This search determines the strain along [0001] under uniaxial stress that brings the minimum optical phonon frequency of CoSe (NiAs type) to 99 cm⁻¹ (tolerance 2 cm⁻¹). Each run is a PBEsol calculation in VASP. Runs are available only at -3.6, -2.4, -1.2 and 0 %.

At -1.2 %, the starting point, the result is 90 cm⁻¹. The result is below the target. To learn the direction, a run at 0 % follows, which gives 100 cm⁻¹. The value falls inside the tolerance, and the search ends here.